### Adjustment of strain along [001] under uniaxial stress for a prescribed volume per atom of VPt (Pmma)

For VPt (Pmma), the strain along [001] under uniaxial stress is to be found at which the volume per atom equals 13.987 Å³ to within 0.020 Å³. The question is answered by calculations with PET-OMAD-S, using UPET. No settings other than 0, +1.5, +3 and +4.5 % were considered in the calculations.

First, a run at 0 % is performed, giving 13.762 Å³. The next run used +1.5 %, which gave 13.874 Å³. This setting was chosen on the side indicated by physics, since stretching a crystal usually gives it more volume and the preceding value was too low. A linear estimate through the last two results gives about +3.0 %. The closest available setting, +3 %, is used next and yields 13.984 Å³. The target 13.987 Å³ is thereby reached within the tolerance, and no further runs were made.